### The effective hole mass of crystals that contain calcium: a search for a target value

The task is to find a crystal with an effective hole mass of 0.248 mₑ among 14 crystals that contain calcium. A result within 0.040 mₑ counts. We run LDA in GPAW, one candidate at a time.

Before we start, here is the band gap of each candidate, taken from earlier calculations.

\begin{tabular}{lrr}
\hline
candidate & structure & band gap (eV) \\
\hline
NaCaP & P-62m & 1.3 \\
CaMg2C3N6 & C2/m & 3.6 \\
Ca2MgCd3Sb4 & Cm & 0.3 \\
Ca2ZnWO6 & I4/m & 2.9 \\
Ca2ScTaO6 & P4/mmm & 1.9 \\
CaMg2P2 & P-3m1 & 1.2 \\
CaZn3O4 & Pm-3m & 0.9 \\
Sr3CaZn2W2O12 & P1 & 3.0 \\
Ca2ZrPbO6 & P4/mmm & 2.4 \\
Ca2TaAlO6 & I4/m & 4.0 \\
Ca3PN & Pm-3m & 0.6 \\
CaMoS4 & I4\_1/a & 0.3 \\
CaMg2Sb2 & P-3m1 & 0.6 \\
SrCaZrTiO6 & P-42c & 2.8 \\
\hline
\end{tabular}

For crystals that contain calcium, past results show a trend. When the band gap is larger, the effective hole mass is mostly larger as well. We let this guide the search.

We begin with Ca2MgCd3Sb4. Its calculated effective hole mass is 0.153 mₑ. Since the value is too low, a crystal with a larger band gap is chosen next. This is Ca3PN, with 0.6 eV, and it gives 0.223 mₑ. This crystal meets the target, 0.248 mₑ, and we stop after two runs.